The question is this. Which of 10 crystals that contain tin has a density of 4.33 g/cm³, within 0.20 g/cm³? The density is calculated for one candidate at a time, with PET-MAD-S 1.6 in UPET. The table gives the mean atomic mass of each candidate. These values are known in advance.

\begin{tabular}{lrr}
\hline
candidate & structure & mean atomic mass (u) \\
\hline
Sn2PbP2 & P-4m2 & 101.3 \\
HfNiSn & half-Heusler & 118.6 \\
Si2GeSn & P3m1 & 61.9 \\
Zn2Cu2SiSn3P8 & C2 & 55.6 \\
InAg2Sn & Cmmm & 112.3 \\
GaAg2Sn & P-6m2 & 101.0 \\
BaSnO3 & cubic perovskite & 60.8 \\
MgZnSiSnN4 & I-4 & 36.6 \\
Cu3Pd3Sn2 & R-3m & 93.4 \\
SiGe4Sn3 & P-43m & 84.3 \\
\hline
\end{tabular}

The choice is guided by a trend. For crystals that contain tin, those with a higher mean atomic mass mostly show a higher density.

The starting candidate is GaAg2Sn. The value obtained is 8.53 g/cm³. The result lies above the target. We therefore turn to a crystal with a lower mean atomic mass: Zn2Cu2SiSn3P8, at 55.6 u. Its value is 4.41 g/cm³. This crystal meets the requirement, and the search ends.